Finding the strain along [010] under uniaxial stress that gives GdScO3 (Pnma) a desired volume per atom

The question here is at which strain along [010] under uniaxial stress the volume per atom of GdScO3 (Pnma) reaches 12.65 Å³, within 0.01 Å³. Calculations with rigid-ion Morse in LAMMPS are used to answer it. Calculations are available only at the following settings: -0.8, 0, +0.8 and +1.6 %.

The search opens with a run at 0 %, which gives 12.70 Å³. With the result too high, we can rely on a simple physical fact: stretching a crystal usually gives it more volume. The setting that this suggests next is -0.8 %, and it gives 12.65 Å³. This is within the tolerance, so the search ends here after two runs.